**Strain along [010] under uniaxial stress as a means of fixing the volume per atom of Mg4H7F (Amm2)**

Aim: to find the strain along [010] under uniaxial stress at which the volume per atom of Mg4H7F (Amm2) reaches 10.09 Å³, within 0.01 Å³. Method: PBEsol calculations in VASP. The protocol allows calculations at -1.5, -1, -0.5 and 0 % and at no intermediate or further settings.

An initial run at 0 % returns 10.17 Å³. The current result is too high. It is known that stretching a crystal usually gives it more volume, so the search moves to -0.5 %, where the value is 10.13 Å³.

Estimate (straight line through the last two runs): about -1.00 %. Next run at -1 %, nearest available. Result: 10.09 Å³. The result agrees with the target of 10.09 Å³ to within the tolerance, so the search is complete after three runs.

For reference, the complete set of runs is given below in the order of execution.

\begin{tabular}{lr}
\hline
strain (\%) & volume per atom (Å³) \\
\hline
0 & 10.17 \\
-0.5 & 10.13 \\
-1 & 10.09 \\
\hline
\end{tabular}